One by one, 13 crystals that contain caesium can be calculated with PBE in Quantum ESPRESSO 7.5. The question is which of them has a formation energy of -1.17 eV/atom, within 0.07 eV/atom.

The following table lists the volume per atom of the candidates, known from earlier calculations.

| candidate | structure | volume per atom (Å³) |
|---|---|---|
| Cs2SnPbCl6 | P4/mmm | 36.67 |
| CsNaAu2 | P4/mmm | 30.73 |
| CsPbI3 | Pnma | 48.04 |
| Cs2TaNbO6 | P4/mmm | 14.19 |
| CsCaLiF4 | P4/mmm | 20.99 |
| Cs2LiOs2O6 | R-3 | 26.89 |
| CsAgF2 | P4/mmm | 22.38 |
| CsNa2BO3 | Pmmn | 15.06 |
| CsRbHfF6 | P3m1 | 19.90 |
| Cs2YTa2O8 | P4/mmm | 17.73 |
| Cs2AuPtF6 | Fm-3m | 19.63 |
| CsKTeCl6 | F-43m | 33.28 |
| Cs3SbAsBr9 | P3m1 | 39.11 |

Within crystals that contain caesium, earlier results link a larger volume per atom to a higher formation energy in most cases. That link steers the choice.

The search starts with CsAgF2, whose formation energy turns out to be -1.66 eV/atom.

The result lies below the target. We move to a crystal with a larger volume per atom, Cs2LiOs2O6 (26.89 Å³), and get -1.21 eV/atom.

The value lies within the tolerance, which makes this crystal the answer to the search.